For Mg4SiSnO8 (F-43m), the biaxial strain in the (001) plane is varied until the calculated density equals 4.107 g/cm³ within 0.010 g/cm³. All runs use MACE-MPA-0 in MACE 0.3.16. Calculations are available only at the settings -1.5, 0, +1.5 and +3 %.

At +1.5 %, the first calculation yields 4.020 g/cm³.

The value so far is too low. Since stretching a crystal usually lowers its density, the next run used 0 %, which gave 4.083 g/cm³.

The last run came closer but fell short, so the setting is moved further, to -1.5 %. This gives 4.144 g/cm³.

The search ends without a suitable setting. The target of 4.107 g/cm³ falls between the results for the neighbouring settings -1.5 % and 0 %, yet both lie outside the tolerance. The nearest result is that of 0 %, at 4.083 g/cm³, and linear interpolation places the target at about -0.6 %.